# Finding the biaxial strain in the (110) plane that gives BaTiO3 (P4mm) the desired minimum direct gap

Calculations with r2SCAN in Quantum ESPRESSO were used to determine at which biaxial strain in the (110) plane the minimum direct gap of BaTiO3 (P4mm) comes to 2.814 eV, within 0.010 eV. Each structure entered these calculations after a prior relaxation with PBE. Runs are available at 0, +1, +2 and +3 % and at no other settings, which means the setting in question can only be one of these.

Starting at 0 %, the calculation gives 2.870 eV. The first run sat at one end of the available settings, and its value came out too high. That left settings on one side only, so the search moved to +1 %, which gave 2.813 eV. After two runs, the setting +1 % gives 2.813 eV and thus meets the target of 2.814 eV. Between the runs, a value of exactly 2.814 eV would correspond to about +0.98 %.